# Cd2SeS (P3m1): adjusting strain along [0001] under uniaxial stress to reach a given volume per atom

The task in this entry is to find the strain along [0001] under uniaxial stress at which the volume per atom of Cd2SeS (P3m1) comes to 28.02 Å³, with a tolerance of 0.02 Å³. I use PBE in VASP 6.6.1. Only the settings -1.5, -0.75, 0, +0.75 and +1.5 % are open to calculation.

I start at 0 % and obtain 27.93 Å³. Because stretching a crystal usually gives it more volume, a value that is too low tells me which side to search. I choose +1.5 % and obtain 28.09 Å³. The linear estimate through the last two points is +0.84 %. Taking the nearest available setting, +0.75 %, I obtain 28.01 Å³. With this value inside the tolerance, the search is complete after three runs.